**Finding a suitable electronic permittivity among crystals that contain oxygen**

I wanted to find out which of 9 crystals that contain oxygen had an electronic permittivity of 4.19, within 0.07. The candidates were calculated one at a time with PBEsol in VASP 6.6.1. From earlier calculations, the minimum direct gap of every candidate was already known. These values are listed below.

```
candidate  structure  minimum direct gap (eV)
La2AlGaO6     P4/mmm                    3.529
KCNO             R3m                    4.684
Si2SnCO8        Immm                    2.720
NaSbO3           R-3                    2.936
SrMgTi2O6      Fm-3m                    1.909
MgGeO3          Cmcm                    2.787
LuYO3            R3c                    4.535
MgSiO3           R3c                    5.488
Mg5ZnO6         P31m                    2.914
```

Earlier results for crystals that contain oxygen showed that those with a larger minimum direct gap mostly had a lower electronic permittivity, and this was used to guide the choice of candidates.

1. The first candidate was La2AlGaO6, with a calculated electronic permittivity of 4.90.
2. Since the result was above the target, I moved to a larger minimum direct gap and took LuYO3 (4.535 eV). This gave 4.17.

This matched the target of 4.19, and the search was stopped.